**Finding a target maximum gap near the Fermi level among point defects in crystals that contain tin**

We are looking among 15 point defects in crystals that contain tin for one with a maximum gap near the Fermi level of 1.510 eV, give or take 0.100 eV. Candidates are calculated one by one with r2SCAN in VASP 6.6.1.

The distance to the site's neighbours for each candidate is already known from earlier calculations:

```
candidate     crystal structure                      defect  mean distance to neighbours (Å)
SnSe                  rock salt                      25% Bi                           3.0289
Mg2SiSnO6                    R3  Sb-doped, cell of 40 atoms                           2.1006
BeSnAs2                   I-42d  Si-doped, cell of 32 atoms                           2.4095
GeSnN2                     Ima2  In-doped, cell of 32 atoms                           2.3076
Si3Ge4Sn                     Cm  Bi-doped, cell of 32 atoms                           2.7128
GeSnTeS                     R3m   P-doped, cell of 28 atoms                           2.4660
Si2GeSn                     R3m   P-doped, cell of 28 atoms                           2.5214
GeSnBi4Se8                    –             12.5% Pb, sheet                           3.0556
Mg4Si2GeSnN8                 P1  Sb-doped, cell of 32 atoms                           2.0848
Si2SnN4                      Pm  Ga-doped, cell of 28 atoms                           1.8766
Cs2SnSe3                   C2/m                    8.33% Sr                           3.4238
Si11Sn                    P-4m2  Ga-doped, cell of 48 atoms                           2.4135
CdSnF6                      R-3  In-doped, cell of 32 atoms                           2.1427
HfGeSn2O8                  Immm  In-doped, cell of 24 atoms                           2.1371
Ba2TiSnO6                 Fm-3m                     4.17% P                           2.3036
```

Among point defects in crystals that contain tin, those with a larger distance to the site's neighbours mostly have a smaller maximum gap near the Fermi level, judging by earlier results. That shapes which candidate we try.

1. We start with P-doped Si2GeSn. Its maximum gap near the Fermi level is 0.343 eV.
2. Too low. Next is Sb-doped Mg2SiSnO6, whose distance to the site's neighbours is smaller at 2.1006 Å, and it gives 2.934 eV.
3. Linear estimate from the last two results: a distance to the site's neighbours of about 2.3319 Å. Among the candidates left, In-doped GeSnN2 is closest (2.3076 Å) and gives 0.558 eV.
4. From the last two runs, a linear estimate suggests a distance to the site's neighbours near 2.2247 Å. Ba2TiSnO6 with 4.17% P is closest among the rest at 2.3036 Å, and it comes out at 1.548 eV.

This crystal fits the requirement, which wraps up the search after four runs.